Which biaxial strain in the (001) plane gives MgZn2Be2O5 (Cm) an in-plane stress of -6.3 GPa? We accept results within 0.6 GPa. The calculations use VASP with PBEsol. The choice is limited to -3, -1.5, +1.5 and +3 %. A run at a setting in between is not possible.

The first run, at -1.5 %, gives -3.0 GPa. The last run gives a value that is too high. The next setting follows from the fact that more stretching needs more tensile stress. It is -3 %, and it gives -6.3 GPa. That is within the tolerance, so the search stops here.